**Matching a desired mean nearest-neighbour distance across crystals that contain carbon**

The aim is to identify one of 8 crystals that contain carbon with a mean nearest-neighbour distance of 2.260 Å, accurate to 0.007 Å, and rev-vdW-DF2 calculations in CP2K 2026.2 are carried out candidate by candidate. Each candidate's mean atomic mass, known from the outset, is collected in the table that follows.

| candidate | mean atomic mass (u) |
|---|---|
| GeSn4C3 (Amm2) | 73 |
| Si3SnC2 (Cm) | 38 |
| TaMoCN (Cm) | 76 |
| Zr2Hf2CN3 (R-3m) | 74 |
| Ta2NbC3 (P-3m1) | 82 |
| GeSnPbC (P3m1) | 103 |
| Si4Ge2PbC3 (R3m) | 50 |
| Hf2TaNbWC5 (Cm) | 87 |

Earlier results for crystals that contain carbon point to a common trend: where the mean atomic mass is higher, the mean nearest-neighbour distance is mostly larger as well. This relation guided the choice of candidates.

The search starts with Si3SnC2, for which the calculation gives 1.976 Å.

Since the target is undershot, the next candidate is Zr2Hf2CN3, whose mean atomic mass is higher at 74 u, and it returns 2.257 Å.

This value matches the target of 2.260 Å within the tolerance, so this crystal is the one sought.